For ZrHfTiN3 (P3m1), the biaxial strain in the (0001) plane that gives an in-plane stress of 4.26 GPa, within 0.80 GPa, is sought with PBEsol calculations in SIESTA. The search is limited to runs at -1.6, -0.8, +0.8 and +1.6 %.

Run one: -1.6 %, with -8.25 GPa.

The value so far is too low. Since more stretching needs more tensile stress, the next run uses +0.8 %, which gives 3.92 GPa.

The run at +0.8 % lands within tolerance: 3.92 GPa. Total: two runs.